## Matching a wanted maximum zone-centre phonon frequency without LO shift within a set of crystals of space group R3m

The search covered 12 crystals of space group R3m, and the aim was a maximum zone-centre phonon frequency without LO shift of 569 cm⁻¹, within 20 cm⁻¹. The maximum zone-centre phonon frequency without LO shift was obtained for each candidate in turn with CHGNet 0.3.0 in the chgnet package.

The table below lists the mean atomic mass of the candidates, which was known before the search began.

| candidate | mean atomic mass (u) |
|---|---|
| InGaZnO4 | 45 |
| CdHgTeSe | 130 |
| Hg2TeSe | 152 |
| GaAlAs2 | 62 |
| GeSnTeS | 88 |
| MgZnCd2O4 | 47 |
| Cd2TeSe | 108 |
| Zn2TeSe | 84 |
| AlInP2 | 51 |
| ZnHgSeS | 94 |
| Fe3AsO7 | 32 |
| MgCd2HgO4 | 64 |

For crystals of space group R3m, earlier work had found that the maximum zone-centre phonon frequency without LO shift tended to be lower when the mean atomic mass was higher. This served as a guide in choosing candidates.

1. The search began with AlInP2, which gave 288 cm⁻¹.
2. The value lay below the target. The next candidate therefore had a lower mean atomic mass: Fe3AsO7, with 32 u, which gave 804 cm⁻¹.
3. By a linear estimate through the last two results, the target lay at a mean atomic mass of about 41 u. Of those not yet calculated, InGaZnO4, at 45 u, came closest. It gave 569 cm⁻¹.

This result met the target of 569 cm⁻¹ within the tolerance, so the crystal sought had been identified after three runs.